We sought the pressure at which the lattice parameter a of Zr3HfSe8 (P-43m) reaches 6.5135 Å, within 0.0030 Å, using GFN1-xTB calculations in tblite. Runs can be carried out only at 0, 0.5, 1 and 2 GPa, with no intermediate settings.

The first run, at 0.5 GPa, gives 6.5591 Å.

So far the value is too high. It is known that pressure usually shortens the lattice parameters, and the search therefore continues with 2 GPa, for which we obtain 6.5119 Å.

Since this is within the tolerance, the search is complete after two runs.